## Matching a wanted effective hole mass within crystals of four elements

Question: which of 16 crystals of four elements has an effective hole mass of 1.02 mₑ, within 0.06 mₑ? The effective hole mass is calculated one candidate at a time with vdW-DF-cx in SIESTA 5.4.2. Geometry relaxation was done separately, with PBEsol.

From earlier calculations, the minimum direct gap of each candidate is known:

| candidate | structure | minimum direct gap (eV) |
|---|---|---|
| Sc4InBN6 | Cm | 1.6 |
| TiGe2SnO6 | P4/mmm | 1.9 |
| CaAsCN | R3m | 1.5 |
| AlIn4As3P2 | I-4m2 | 0.5 |
| CdPbSeS | R3m | 1.0 |
| Mg2SiSnN4 | I-4 | 2.6 |
| Na2Zn2SeC | P4mm | 0.8 |
| Si2SnPbO8 | Pm | 0.7 |
| Sr2HfPbO6 | P4/mmm | 1.2 |
| Zn3Cd5Se7S | R3m | 0.8 |
| BaCaHf2O6 | P4/mmm | 3.9 |
| Si2GeSnO8 | Pm | 2.1 |
| YSc2GaN4 | C2/m | 0.4 |
| MgZn2CdS4 | R3m | 1.8 |
| Al2SiSnO6 | R3 | 2.4 |
| Sc4AlInN6 | Cm | 1.4 |

Among crystals of four elements, a larger minimum direct gap has mostly gone with a larger effective hole mass in earlier results. The search uses this to pick candidates.

1. Starting with BaCaHf2O6: 1.22 mₑ.
2. The result is too high. Moving to a smaller minimum direct gap, Mg2SiSnN4 at 2.6 eV gives 1.06 mₑ.

This crystal is the one that was looked for, and the search ends.